A target effective hole mass among crystals of space group I-4

Here the task is to find, among 10 crystals of space group I-4, a crystal whose effective hole mass is 0.256 mₑ, with a tolerance of 0.030 mₑ. Each candidate is calculated separately with r2SCAN+SOC, running the unnamed code.

From earlier calculations I already know the band gap of each candidate:

| candidate | band gap (eV) |
|---|---|
| AlCu2BSe4 | 1.80 |
| GaAgSnS4 | 1.86 |
| LiGaSnS4 | 2.75 |
| NaGaSnS4 | 2.90 |
| Cd2SiGeAs4 | 0.54 |
| MgCuAgSiSe4 | 1.10 |
| GaAuSnS4 | 1.15 |
| Cd2SiGeP4 | 1.61 |
| GaCu2BSe4 | 1.26 |
| InCu2BSe4 | 0.91 |

Among crystals of space group I-4, a larger band gap has mostly gone with a larger effective hole mass in earlier results, so I let that steer the search.

My first choice is MgCuAgSiSe4, with a result of 0.401 mₑ. Since the value lies above the target, I choose a crystal with a smaller band gap. This is InCu2BSe4 (0.91 eV), which gives 0.284 mₑ. That is within the tolerance, so this is the crystal I was looking for.